This search looks for the biaxial strain in the (010) plane giving WMo (Ama2) a density of 14.32 g/cm³, with a tolerance of 0.01 g/cm³. Each run is a MACE-MPA-0 calculation in MACE. We can run at -0.8, 0, +0.8 and +1.6 % and at no other settings.

First run at 0 %: 14.49 g/cm³. Current result too high. Physically, stretching a crystal usually lowers its density. That points towards +1.6 %, which returns 14.32 g/cm³. This meets the target of 14.32 g/cm³ to within the tolerance, and the search ends.